### Finding a target maximum zone-centre phonon frequency without LO shift in crystals of three elements

We search 12 crystals of three elements for one with a maximum zone-centre phonon frequency without LO shift of 306.85 cm⁻¹, within 30.00 cm⁻¹. Each candidate is calculated separately with PBEsol in GPAW. For all candidates, the mean atomic mass is known in advance:

| candidate | structure | mean atomic mass (u) |
|---|---|---|
| LaPS4 | I-4 | 49.69 |
| Ca3BiAs | Pm-3m | 80.83 |
| SiGe2C | P-4m2 | 46.34 |
| CaTiO3 | R3m | 27.19 |
| NaGaH4 | P4_2/nmc | 16.12 |
| PbTiO3 | R3m | 60.61 |
| Y2PF3 | Cmmm | 44.30 |
| RbMgSb | P4/nmm | 77.18 |
| MgAs2O6 | P-42_1m | 30.02 |
| Rb3I2Br | P4/mmm | 98.35 |
| YAlAu | half-Heusler | 104.29 |
| GaIn2Sb3 | P3m1 | 110.77 |

In crystals of three elements, a lower maximum zone-centre phonon frequency without LO shift mostly goes with a higher mean atomic mass, according to earlier results. This guides the search.

For NaGaH4, the first candidate, the maximum zone-centre phonon frequency without LO shift is 1846.03 cm⁻¹. This is too high, so we pick a crystal with a higher mean atomic mass: GaIn2Sb3, at 110.77 u. It gives 206.86 cm⁻¹. From the last two results, a straight line gives about 105.00 u for the mean atomic mass. We take YAlAu (104.29 u) and get 214.75 cm⁻¹. The linear estimate is a mean atomic mass of about 28.65 u. The closest remaining candidate is MgAs2O6, at 30.02 u, which gives 886.37 cm⁻¹. Fitting a straight line to the last two results points to about 94.11 u in mean atomic mass. Among those left, Rb3I2Br is nearest with 98.35 u. Its result is 99.36 cm⁻¹. A straight line through the last two results puts the target at a mean atomic mass of about 80.34 u. Of the remaining crystals, Ca3BiAs comes nearest (80.83 u). It gives 307.83 cm⁻¹. That is the crystal we were after. The search ends.